The question is which thickness of a film with (010) faces brings the mean nearest-neighbour distance of HfNi (Cmcm) to 2.6024 Å, within 0.0006 Å. Calculations with PBEsol in VASP answer it. The available settings are 4.9, 9.7, 14.6 and 19.4 Å. No others can be run.

The first run, at 14.6 Å, gives 2.6006 Å. The value is too low, and one run gives no direction. So the next run is at 4.9 Å. It gives 2.5742 Å.

The step increased the distance to the target. The search reverses to 19.4 Å, which gives 2.6021 Å. The result lies within the tolerance. No further runs are needed.